**Looking among crystals that contain lead for a given band gap**

I look among 12 crystals that contain lead for one with a band gap of 0.4 eV, to within 0.1 eV. Each candidate is calculated in turn with LDA in SIESTA. The geometries come from an earlier relaxation with PBE+D3(BJ). The mean atomic mass is already known for every candidate:

```
candidate,structure,mean atomic mass (u)
Si2GePb3Cl18,R32,57.85
ZnPbSeS,P3m1,95.90
SiPbN2,P3m1,65.82
MgPbO2,Amm2,65.88
GePbAs2,Cm,107.42
Nb2PbBi2O9,I4/mmm,68.21
SiPbAs2,R3m,96.28
HgPbSe2,P-6m2,141.43
MgPbSeS,P3m1,85.63
SiGe2Pb3Cl18,R32,59.71
SnPbSb2,R3m,142.36
GePbCl6,P312,61.57
```

I go by a trend from earlier results for crystals that contain lead: the ones with a higher mean atomic mass mostly have a smaller band gap.

First candidate: SiPbN2. Its band gap comes out as 0.8 eV.

Too high, so next a crystal with a higher mean atomic mass: MgPbSeS, at 85.63 u. It gives 0.3 eV.

This crystal meets the target of 0.4 eV, and the search is over.